At which biaxial strain in its plane does the minimum direct gap of PbO (single layer) come to 2.54 eV, within 0.01 eV? I settle this with LDA calculations in FLEUR. The geometries had been relaxed with PBE before I ran these calculations. The protocol allows runs at -0.5, 0, +0.5 and +1 % and at no other settings.

The first run, at +0.5 %, gives 2.39 eV. The value is too low, but I do not yet know the direction. At 0 %, I obtain 2.46 eV. Drawing a straight line through the last two runs puts the target at roughly -0.57 %. I take -0.5 %, the nearest available, and get 2.53 eV. This is close enough to 2.54 eV, so no further run is needed.

Below, the runs described in this protocol are given in the order in which I made them.

| strain (%) | minimum direct gap (eV) |
|---|---|
| 0.5 | 2.39 |
| 0 | 2.46 |
| -0.5 | 2.53 |